# Searching among crystals that contain selenium for a crystal with a chosen band gap

This search looks among 8 crystals that contain selenium for a band gap of 0.67 eV within 0.07 eV. Each candidate is calculated in turn with PBE+D3(BJ) in GPAW. These results rest on structures relaxed earlier with LDA.

Below, each candidate is listed with its known mean atomic mass.

```
candidate,structure,mean atomic mass (u)
LiPSe2,Cm,49.0
Hg4PbSe5,Imm2,140.4
Mg4TeSe2S,Amm2,51.9
BiSeI,Pnma,138.3
Hg4TeSe2S,Amm2,140.0
Na4SeSO8,F222,23.6
AlCu2BSe4,I-4,60.1
CuBSe2,I-42d,58.1
```

Guiding the choice is a rule from earlier results for crystals that contain selenium: as mean atomic mass rises, band gap mostly falls.

For the first candidate, AlCu2BSe4, the band gap comes out at 1.59 eV.

Since the result is too high, BiSeI is chosen next for its higher mean atomic mass of 138.3 u, and it gives 1.48 eV.

Too high. Next is Hg4PbSe5, whose mean atomic mass of 140.4 u is higher, with a result of 0.62 eV.

This crystal is the one that was looked for, and the search ends here.